The aim was to find the pressure at which the volume per atom of GeTe (R3m) reached 26.0 Å³, within 0.1 Å³. This was done with SCAN calculations in VASP 6.6.1. The calculations were restricted to the settings 0, 0.5, 1 and 2 GPa, and no other values were accessible.

The first run, at 0 GPa, gave 26.7 Å³. Because pressure lowers the volume per atom, and the value obtained so far was too high, the appropriate next setting was 0.5 GPa. It gave 26.3 Å³. A linear estimate from the last two runs put the target at about 0.88 GPa, so the next run was made at the nearest available setting, 1 GPa. It gave 26.0 Å³. The result lay within the tolerance of the target, so the search for 26.0 Å³ was complete after three runs.